The target is an in-plane stress of −3.185 GPa for ScInN2 (P-4m2), with a tolerance of 0.300 GPa. We vary the biaxial strain in the (001) plane and compute each setting with LDA in CP2K. We restrict the calculations to the settings -2, -1, +1 and +2 %, since the setup admits no others.

We start at +2 % and obtain 2.427 GPa. The current value is too high. Since more stretching needs more tensile stress, the search moves to +1 %, which gives 1.281 GPa.

The last two runs define a line that meets the target at roughly −2.9 %. We take the nearest setting, −2 %, and get −3.002 GPa. This is close enough to the target of −3.185 GPa, and the protocol ends after three runs.